This section looks among 9 crystals of space group C2/m for one whose mean nearest-neighbour distance lies within 0.04 Å of 2.16 Å. Each candidate was calculated in turn with TPSS in VASP.

The mean atomic mass of each candidate is already known and is listed below.

```
candidate,mean atomic mass (u)
Y2Si2O7,31.45
Cu5AuSn6,102.25
InAs,94.87
Ga2Si2O7,27.96
TiRuBi2O6,66.29
Y4Hf2TiSnO14,50.14
Si2Ge,42.93
W5Mo3N8,82.44
Ta2O5,63.13
```

Among crystals of space group C2/m, a higher mean atomic mass has mostly gone with a larger mean nearest-neighbour distance in earlier results. This guided the choice of candidates.

I began with Ga2Si2O7, which gave 1.69 Å. With the result too low, a higher mean atomic mass was called for, and Ta2O5 (63.13 u) came next, giving 1.89 Å. As the result was below the target, the next candidate needed a higher mean atomic mass. TiRuBi2O6, with 66.29 u, gave 2.05 Å. The value was too low. W5Mo3N8 has a higher mean atomic mass (82.44 u) and gave 2.18 Å. The calculation for W5Mo3N8 gave 2.18 Å, which meets the target of 2.16 Å.